## The density of crystals of the WC type and a search for a target value

Here the question is which of 8 crystals of the WC type has a density of 14.08 g/cm³, within 0.30 g/cm³. To answer it, I calculate the density with EAM in LAMMPS 22 Jul 2025, one crystal at a time.

The mean atomic mass of each candidate is already known and is listed below.

```
candidate,mean atomic mass (u)
AgAu,152
TiAg,78
CoPd,83
CoCu,61
AlCu,45
AuPd,152
TaCu,122
NiPd,83
```

I choose the next candidate using a trend from earlier results: in crystals of the WC type, a higher mean atomic mass mostly comes with a higher density. My first calculation is for AgAu, and it gives 15.02 g/cm³. The result lies above the target. Next I take TaCu, with a lower mean atomic mass of 122 u, and obtain 14.18 g/cm³. This is the crystal I was looking for, so the search ends here.